The search concerns 9 crystals of space group I-42m. The aim is to find one with a maximum zone-centre phonon frequency without LO shift of 349.8 cm⁻¹ ± 20.0 cm⁻¹, calculating the candidates one at a time with PBEsol in the unnamed code. For each candidate, the volume per atom is already available from previous calculations.

```
candidate   volume per atom (Å³)
GaTlCu2S4                 19.923
KLaHf2O6                  13.462
InCd2AgSe4                27.702
ZnGa2SiN4                 10.775
CdAu2SiTe4                30.172
Cu2AgSbSe4                23.515
BaCaTi2O6                 11.863
Zr3HfO8                   11.054
AlGaCu2S4                 18.137
```

The choice is guided by earlier results for crystals of space group I-42m. In these, a larger volume per atom mostly accompanies a lower maximum zone-centre phonon frequency without LO shift. Starting with Zr3HfO8, the result is 691.2 cm⁻¹. The result exceeds the target. The next candidate should have a larger volume per atom, and GaTlCu2S4, at 19.923 Å³, is chosen. It yields 352.8 cm⁻¹. GaTlCu2S4 gives 352.8 cm⁻¹ and satisfies the requirement. In total, two runs were made.